**The biaxial strain in the (001) plane required for a target minimum direct gap in SrS (rock salt)**

A series of G0W0@LDA calculations with ABINIT 10.8.3 was used to identify the biaxial strain in the (001) plane at which the minimum direct gap of SrS (rock salt) comes to 4.58 eV, within 0.01 eV. The structures entering these calculations had been optimized with PBEsol. Calculations are available only at the following settings: 0, +1.2, +2.4 and +3.6 %.

An initial calculation at 0 % yields 4.55 eV. The first run used the extreme setting and returned a value that was too low. This left settings on a single side of it, of which +2.4 % was tried next. The result was 4.62 eV. A linear estimate from the last two results places the target near +1.0 %. At the closest available setting, +1.2 %, we obtain 4.58 eV. The tolerance is thus satisfied, and the search terminates after three runs.